At which strain along [001] under uniaxial stress does SrGe2PbO6 (P4/mmm) have a volume per atom of 11.198 Å³, to within 0.006 Å³? We address this with PBEsol calculations in Quantum ESPRESSO. Calculations could be carried out at 0, +0.75, +1.5 and +2.25 % and at no other settings.

The starting point is 0 %. It gives 11.157 Å³.

The value obtained so far is too low. Since stretching a crystal usually gives it more volume, the search moves to +0.75 %. This run gives 11.194 Å³. This value meets the target of 11.198 Å³ within the tolerance. The search is complete.